# Selecting from crystals that contain tantalum by minimum direct gap

Which of 8 crystals that contain tantalum has a minimum direct gap of 0.9 eV, within 0.1 eV? The minimum direct gap is calculated with PW91 in SIESTA, one candidate at a time. Before these calculations, all structures had been relaxed with PBEsol.

The mean atomic mass of each candidate is already known:

```
candidate,structure,mean atomic mass (u)
NaLiTaNbO6,R3,40.0
TaNbAl2O8,Cm,38.0
ScTaO4,Cmc2_1,48.3
Ta2S5,Pmmn,74.6
TaAlO4,Cmc2_1,45.3
Ta2O5,Pmmn,63.1
Ta2O5,Pmm2,63.1
LiTaNbAgO6,R3,48.5
```

For crystals that contain tantalum, earlier results show that the minimum direct gap is mostly smaller when the mean atomic mass is higher, so the next candidate is chosen with that in mind.

The first calculation, for TaAlO4, gives 3.2 eV. The result is too high. Next is Ta2O5 (Pmmn), whose mean atomic mass is higher at 63.1 u, and it gives 2.7 eV. That is too high, so a crystal with a higher mean atomic mass comes next: Ta2S5, with 74.6 u. It gives 0.9 eV. It is therefore the crystal that was sought, and no further candidates need checking.